# Adjusting the electron mean free path at 300 K of TiAl (P4/mmm) by pressure

This section follows a search for the pressure at which the electron mean free path at 300 K of TiAl (P4/mmm) equals 6.99 nm within 0.05 nm, using r2SCAN in the unnamed plane-wave code. The calculations can only be run at the following settings: 0, 5, 10, 15 and 20 GPa.

The first run, at 5 GPa, gives 6.49 nm.

We are below the target, and with only one run the way forward is not clear. At 0 GPa the value is 6.11 nm.

From a straight line through the two latest points, the target should lie near 11.6 GPa. The closest setting available, 10 GPa, yields 6.76 nm.

A linear estimate based on the last two runs places the target at roughly 13.5 GPa. At 15 GPa, the closest setting we can use, the result is 6.97 nm.

Since this lies within the tolerance, no further runs are needed. In total the search took four runs.

Each run mentioned above appears in the table that follows, in the sequence in which it was carried out.

| pressure (GPa) | electron mean free path at 300 K (nm) |
|---|---|
| 5 | 6.49 |
| 0 | 6.11 |
| 10 | 6.76 |
| 15 | 6.97 |